Which biaxial strain in the (001) plane gives ZrHf3O8 (Amm2) the wanted band gap?

For ZrHf3O8 (Amm2), the task is to find the biaxial strain in the (001) plane at which the band gap comes to 4.092 eV, give or take 0.020 eV. The runs were done with PBE in VASP 6.6.1. One thing to be aware of is that the setting cannot be varied freely. Runs are possible at -0.8, 0, +0.8 and +1.6 % and at no other values.

A first run at −0.8 % gives 4.452 eV. Starting at an extreme setting has a useful consequence here: the value was too high, so every remaining candidate lies on the same side. The next run used 0 % and returned 4.397 eV.

This is closer, but still short of the target. So I went on to +1.6 %, which gives 4.089 eV. This is close enough to the target of 4.092 eV, and the search ends after three runs. By interpolation between the runs, the setting for exactly 4.092 eV is about +1.584 %.